**The formation energy of crystals that contain nitrogen and the choice of a candidate**

Which of 10 crystals that contain nitrogen has a formation energy of -0.763 eV/atom, within 0.020 eV/atom? The formation energy is calculated with PET-OMAD-S+D3(BJ) in UPET for one candidate at a time.

For each candidate the volume per atom is already known from earlier work of this kind and appears in the table that follows.

| candidate | structure | volume per atom (Å³) |
|---|---|---|
| ZrSiGeN4 | Pm | 12.2 |
| LuInN2 | I4_1/amd | 12.4 |
| B2PN | P-6m2 | 13.1 |
| YSc2In2N5 | R3m | 12.0 |
| AlB7N8 | Amm2 | 9.5 |
| AlGa5N6 | Cm | 11.0 |
| Al4GaInN6 | Cm | 11.2 |
| ScAl3In4N8 | Pm | 13.1 |
| ScAl2N3 | Cm | 11.3 |
| Si3N4 | P6_3/m | 10.4 |

Previous results for crystals that contain nitrogen show volume per atom and formation energy rising mostly together, those with a larger volume per atom having a higher formation energy. This guides the selection.

1. The first candidate is AlB7N8, whose formation energy comes out as -1.169 eV/atom.
2. Too low a result calls for a larger volume per atom. The choice falls on Si3N4, whose volume per atom is 10.4 Å³, and it gives -1.334 eV/atom.
3. The result for Si3N4 moved away from the target, against the rule of thumb, so the volume per atom is not all that counts. The search goes on. Since the value is too low, YSc2In2N5 is chosen next for its larger volume per atom of 12.0 Å³. It yields -1.241 eV/atom.
4. Since the value is too low, ScAl3In4N8 is chosen next for its larger volume per atom of 13.1 Å³. It yields -0.759 eV/atom.

It is thus the crystal that was looked for.